## Finding the biaxial strain in the (001) plane at which Ga3As2N (I-4m2) reaches a target mean nearest-neighbour distance

To find the biaxial strain in the (001) plane at which the mean nearest-neighbour distance of Ga3As2N (I-4m2) is 2.258 Å, within 0.001 Å, I ran a series of calculations with PBEsol in VASP. Bear in mind that the calculations can be set up at -0.8, 0, +0.8 and +1.6 % and at no other settings.

The first setting was 0 %, with a result of 2.243 Å. The value so far was too low, and since stretching a crystal usually moves its atoms apart, the next setting had to lie on the side that corrects this. I chose +1.6 %, which gave 2.258 Å. Since this lies within the tolerance, the search was complete after two runs.